Calculations with PBE in VASP 6.6.1 were used to determine the biaxial strain in the (001) plane for which Sc3InN4 (Pm-3m) reaches a maximum zone-centre phonon frequency without LO shift of 523.97 cm⁻¹, within 3.00 cm⁻¹. The available runs are restricted to -2.4, -1.6, -0.8 and 0 %, and intermediate settings were not computed.

A first calculation at -1.6 % yields 550.76 cm⁻¹. As the result is too high and the direction is not yet known, a second run at 0 % followed, giving 517.90 cm⁻¹. With the target between the values at -1.6 % and 0 %, we tried -0.8 %, between the two, which yields 533.50 cm⁻¹. The search ends without a match. The settings -0.8 % and 0 % are neighbours, and the target of 523.97 cm⁻¹ falls between their results, yet both miss the tolerance. The closest result, 517.90 cm⁻¹, comes from 0 %. Interpolating linearly between the two suggests about -0.31 %.